### Finding the strain along [001] under uniaxial stress that gives Pb2TeSe (P4mm) a chosen volume per atom

Which strain along [001] under uniaxial stress gives Pb2TeSe (P4mm) a volume per atom of 31.231 Å³, within 0.030 Å³? We find out by calculation with PBEsol in GPAW. Only the settings -1, -0.5, 0, +0.5 and +1 % are open to us.

We begin at +1 %. The result is 31.347 Å³. At this point the value is too high. A known fact helps here: stretching a crystal usually gives it more volume. It points the search toward 0 %. The value for 0 % is 31.098 Å³.

Draw a straight line through the last two results. It meets the target near +0.53 %. We run the nearest setting, +0.5 %, and get 31.224 Å³. The target was 31.231 Å³. This result lies within the tolerance, so we stop after three runs.